### Finding the biaxial strain in the (11-20) plane at which Y2O3 (P-3m1) reaches a target static permittivity

The question is at which biaxial strain in the (11-20) plane the static permittivity of Y2O3 (P-3m1) reaches 21.39, within 0.20. This can be answered with calculations using PBEsol in VASP. Runs can be set up at 0, +1, +2 and +3 %, but not at any setting other than these.

The first calculation is at 0 % and yields 19.26. At an end of the range, the first value was too low. There is nothing further out to try, so the search steps inward to +2 %, where the value is 21.48. That falls within the tolerance around the target, which ends the search. Between the runs, an interpolation gives about +1.92 % as the setting for exactly 21.39.